# Finding the biaxial strain in the (110) plane that sets the strain normal to the plane of NaTaSO2 (P4/mmm)

At which biaxial strain in the (110) plane does the strain normal to the plane of NaTaSO2 (P4/mmm) reach 1.3 %, within 0.1 %? Calculations with r2SCAN in VASP 6.6.1 answer this. Only the values -2, -1, +1 and +2 % can be sampled in the calculations.

At -1 %, the first run gives 0.6 %.

The last value was too low. It is known that a crystal that is stretched in a plane usually gets thinner across it. This points to -2 % as the next setting. The run gave 1.3 %.

This meets the target of 1.3 % within the tolerance. The search ends.